We want the biaxial strain in the (0001) plane that brings the volume per atom of AlGa4As4P (R3m) to 22.515 Å³, allowing 0.070 Å³ either way. Calculations with PBEsol in VASP settle this. Calculations are only available at the following settings: -2, -1, 0, +1 and +2 %.

Our first run is at 0 % and gives 22.193 Å³. The value so far is too low. Since stretching a crystal usually gives it more volume, the next setting to try is +2 %, which gave 22.881 Å³. Drawing a straight line through the last two results puts the target at about +0.9 %. We run at +1 %, the closest setting available, and get 22.535 Å³. This is close enough to the target of 22.515 Å³, and the search ends after three runs.